**Matching a required bulk modulus within a set of crystals of space group Pmm2**

Among 8 crystals of space group Pmm2, one with a bulk modulus of 37 GPa (within 9 GPa) is sought. Candidates are calculated one after the other with PET-OMat-S in UPET.

From earlier calculations, volume per atom is available for every candidate and is given in the table below.

| candidate | volume per atom (Å³) |
|---|---|
| AgPtMo2 | 15.808 |
| MnFe2Co8Pt | 11.496 |
| In2Ni3Cu3Sb2 | 16.620 |
| Ge5Pb3 | 30.759 |
| TaNb2VN4 | 10.494 |
| Nb7MoN8 | 10.807 |
| Fe3CoAg4Pt4 | 15.174 |
| Al4SbPN2 | 16.486 |

Among crystals of space group Pmm2, bulk modulus mostly falls as volume per atom rises according to earlier results. This trend was used to pick the next candidate.

The search begins with Nb7MoN8. Its bulk modulus comes out as 326 GPa.

The value is too high. A candidate with a larger volume per atom, Ge5Pb3 at 30.759 Å³, was calculated next and yields 39 GPa.

This is therefore the crystal that was being looked for, with the target of 37 GPa met within tolerance.